The goal is a Young's modulus of 86.8 GPa, within 1.0 GPa, among 16 crystals that contain cadmium. The candidates are calculated one by one with Stillinger-Weber in LAMMPS.

The table below collects the volume per atom for every candidate, taken from earlier calculations.

| candidate | structure | volume per atom (Å³) |
|---|---|---|
| Zn2Cd3Hg3Se8 | Cmm2 | 26.6 |
| Zn2CdS3 | P3m1 | 21.4 |
| Cd4TeS3 | Pmm2 | 26.9 |
| ZnCd4Te4Se | R3m | 31.5 |
| Cd3TeSeS | Cm | 28.6 |
| Cd4Hg2Se5S | P3m1 | 27.3 |
| ZnCd3Se3S | Pm | 25.6 |
| Zn5CdTe3Se3 | P31m | 26.4 |
| Cd2SeS | R3m | 26.2 |
| CdHg3S4 | P-43m | 25.1 |
| Zn4Cd4SeS7 | P3m1 | 22.6 |
| Zn3CdTe2SeS | Amm2 | 26.1 |
| Cd3HgS4 | P-43m | 24.9 |
| Cd3HgSeS3 | P3m1 | 25.6 |
| Zn3Cd3Te2Se2S2 | Pc | 26.0 |
| Cd3TeS2 | I-4m2 | 27.6 |

Among crystals that contain cadmium, a larger volume per atom has mostly gone together with a lower Young's modulus in earlier results. We use this to choose the next candidate. For Zn3Cd3Te2Se2S2, the first candidate, the calculation yields 79.9 GPa. Because the result is too low, we choose Cd3HgS4 next, whose volume per atom of 24.9 Å³ is smaller. Its value is 92.4 GPa. That is too high, so a crystal with a larger volume per atom is next: Cd3HgSeS3, whose volume per atom is 25.6 Å³. It gives 86.3 GPa. That matches the target of 86.8 GPa closely enough, and this crystal is the one the search was after.